The aim is to identify, among 10 crystals of space group Cmme, one with a net spin moment per atom of 0.55 μB within 0.07 μB. The candidates are calculated one after the other with PBEsol in VASP. The density of states near the Fermi level of each candidate is known from earlier calculations and is listed in the table below.

| candidate | DOS within 0.2 eV of the Fermi level (states/eV per atom) |
|---|---|
| MnFe2 | 1.28 |
| CoCu3 | 0.60 |
| Fe2Ni | 1.08 |
| HfCoPtSi2 | 0.52 |
| FeCo | 1.13 |
| HfCoIrSi2 | 0.45 |
| KMnFeAs2 | 0.64 |
| MnFe | 1.42 |
| NiCu3 | 0.65 |
| FeMo | 0.76 |

The choice is guided by a trend seen in earlier results for crystals of space group Cmme: among them, a higher density of states near the Fermi level mostly goes with a larger net spin moment per atom.

For the first candidate, MnFe2, the calculation gives 1.68 μB. Since the value exceeds the target, a candidate with a lower density of states near the Fermi level is chosen, namely FeMo (0.76 states/eV per atom). The calculation yields 1.05 μB. To lower the result, a crystal with a lower density of states near the Fermi level is required, and HfCoPtSi2, with 0.52 states/eV per atom, is selected. It gives 0.02 μB. A linear estimate from the last two results puts the target at a density of states near the Fermi level of about 0.64 states/eV per atom. The closest remaining candidate is KMnFeAs2 (0.64 states/eV per atom), for which 0.54 μB is obtained. With 0.54 μB, KMnFeAs2 meets the target of 0.55 μB, after four runs.